For TaCoIrRu (Pmmm), the question is which biaxial strain in the (100) plane gives a density of 16.26 g/cm³, with a tolerance of 0.01 g/cm³. The runs use r2SCAN in VASP. Calculations are available only at -1.5, -1, -0.5 and 0 %.

The search begins at 0 %, which gives 16.03 g/cm³. So far the value is too low. It is known that stretching a crystal usually lowers its density, and this points to -0.5 % as the next setting. The calculation there gives 16.11 g/cm³.

On a straight line through the last two runs, the target falls at roughly -1.44 %. The next run is therefore at -1.5 %, which gives 16.26 g/cm³. The target is reached within the tolerance, and the search finishes here.